### Identifying a crystal with a prescribed Young's modulus among crystals of space group I-4 that contain oxygen

To find a crystal among 12 crystals of space group I-4 that contain oxygen whose Young's modulus equals 243.61 GPa within 8.00 GPa, we calculated the Young's modulus candidate by candidate using SevenNet-l3i5+D3(BJ) in SevenNet. The candidates and their formation energy, taken from earlier calculations, are summarised in the following table.

```json
[
  {"candidate": "ZrHfGe2O8", "formation energy (eV/atom)": -2.636},
  {"candidate": "LiPbBO4", "formation energy (eV/atom)": -1.706},
  {"candidate": "BNO4", "formation energy (eV/atom)": -0.804},
  {"candidate": "HfZn4SiO8", "formation energy (eV/atom)": -2.097},
  {"candidate": "ScBiO4", "formation energy (eV/atom)": -1.601},
  {"candidate": "GaNO4", "formation energy (eV/atom)": -0.621},
  {"candidate": "Zn4SiGeO8", "formation energy (eV/atom)": -1.820},
  {"candidate": "SiGeSn2O8", "formation energy (eV/atom)": -1.872},
  {"candidate": "BaSrTiSnO6", "formation energy (eV/atom)": -2.765},
  {"candidate": "AlNO4", "formation energy (eV/atom)": -1.069},
  {"candidate": "Zn4SiSnO8", "formation energy (eV/atom)": -1.720},
  {"candidate": "Hf2SiGeO8", "formation energy (eV/atom)": -2.944}
]
```

Among crystals of space group I-4 that contain oxygen, earlier results indicate that a higher formation energy is mostly accompanied by a lower Young's modulus. This relation was used to select the next candidate.

The first candidate, LiPbBO4, gives a Young's modulus of 78.97 GPa. This is below the target, so we turned to a crystal with a lower formation energy, namely Hf2SiGeO8 (-2.944 eV/atom), which gives 247.25 GPa. The crystal thus meets the target of 243.61 GPa within the tolerance and is the one the search was aimed at.